Finding the biaxial strain in the (0001) plane at which AlH3 (R-3c) reaches a target minimum direct gap

The question addressed here is which biaxial strain in the (0001) plane brings the minimum direct gap of AlH3 (R-3c) to 2.467 eV, to within 0.006 eV, and it is answered by a series of PBE calculations with GPAW. The setup permits computations at -2.4, -1.6, -0.8 and 0 %, and no further settings are included in the series.

Starting at 0 %, we obtain 2.372 eV.
With the first run placed at the outermost setting and its result below the target, every remaining candidate lies on one side. The next step is -0.8 %, and it gives 2.425 eV.
A straight line through the last two runs reaches the target at about -1.43 %. The nearest available setting is -1.6 %, and there the calculation gives 2.465 eV.
With this value inside the tolerance, the search is complete after three runs.